### The strain along [001] under uniaxial stress needed for a given volume per atom of TaZn2 (Cmmm)

Here I looked for the strain along [001] under uniaxial stress that gives TaZn2 (Cmmm) a volume per atom of 15.031 Å³, allowing a deviation of 0.008 Å³. All runs used PBEsol in VASP. One thing to be aware of is that the setting cannot be varied freely. Runs are possible at -1.6, -0.8, 0, +0.8 and +1.6 % and at no other values.

I started at −0.8 %, which gives 14.967 Å³. The current result is too low, and stretching a crystal usually gives it more volume. Putting those two together, the next setting to try was 0 %. It gave 15.007 Å³. A linear estimate from the last two runs suggests +0.48 %. I ran the nearest available setting, +0.8 %, and got 15.049 Å³. Neither 0 % nor +0.8 % gives a value within the tolerance, although the target of 15.031 Å³ lies between their results and they are adjacent settings. The closest is +0.8 %, with 15.049 Å³. A linear estimate places the target at about +0.46 %.